Which of the crystals of space group Fm-3m has the wanted Debye temperature

The task is to find, among 11 crystals of space group Fm-3m, one whose Debye temperature is 237.0 K to within 10.0 K. Each candidate is calculated separately with PET-OMat-S in UPET 0.3.1.

The table below lists the mean nearest-neighbour distance of every candidate, taken from earlier calculations.

```
candidate  mean nearest-neighbour distance (Å)
MnNi6Pt                                 2.5514
Ca6SnBiN2                               2.6572
Ti6AgAu                                 2.8843
FeCo8Se8                                2.2894
Ti3Mo                                   2.7732
Cs2NaInF6                               2.3693
AlPd7                                   2.7728
Ti2SnPbO6                               2.1441
Ba2MnMoO6                               2.1663
K2WSnO6                                 2.1481
CoWPb2O6                                2.1458
```

Earlier results for crystals of space group Fm-3m show that those with a larger mean nearest-neighbour distance mostly have a lower Debye temperature. This guides the choice. First, Ti3Mo is calculated. The result is 85.0 K. Since the value is too low, we choose Cs2NaInF6, whose mean nearest-neighbour distance is smaller, at 2.3693 Å. Its result is 239.8 K. This is the crystal we were looking for, so the search ends here.